The task is to find, among 10 iodine-doped crystals that contain sulfur, a crystal with a maximum gap near the Fermi level of 1.498 eV give or take 0.050 eV. We work through the candidates one by one, using PBEsol in GPAW.

Earlier calculations give us a starting point: the distance to the site's neighbours of each candidate, shown in the table below.

```
candidate  crystal structure                            defect  mean distance to neighbours (Å)
CdS              zinc blende         I-doped, cell of 32 atoms                           2.9584
HfS2                       –  I-doped, sheet, cell of 36 atoms                           2.9913
Al4Te2SeS                  –  I-doped, sheet, cell of 32 atoms                           2.8916
HfSeS                      –  I-doped, sheet, cell of 36 atoms                           2.9838
Cd5Te4S                  R3m         I-doped, cell of 30 atoms                           3.0168
Mn2SeS                  R-3m         I-doped, cell of 28 atoms                           2.9238
InS                        –  I-doped, sheet, cell of 36 atoms                           2.9642
Cd4TeSeS2              I-42m         I-doped, cell of 32 atoms                           2.9783
Ge4Se3S                    –  I-doped, sheet, cell of 32 atoms                           3.0211
AlGaTeS2                Imm2         I-doped, cell of 30 atoms                           2.6599
```

Earlier results show that, for iodine-doped crystals that contain sulfur, the maximum gap near the Fermi level is mostly smaller where the distance to the site's neighbours is larger. This is the rule we use to pick candidates.

1. The search opens with I-doped HfS2, whose calculated maximum gap near the Fermi level is 1.080 eV.
2. That is too low, so next we take a crystal with a smaller distance to the site's neighbours: I-doped Al4Te2SeS, whose distance to the site's neighbours is 2.8916 Å. It gives 1.090 eV.
3. Too low. The next candidate should have a smaller distance to the site's neighbours, so we pick I-doped AlGaTeS2, with 2.6599 Å, and get 1.472 eV.

This is the crystal that meets the target, found after three runs.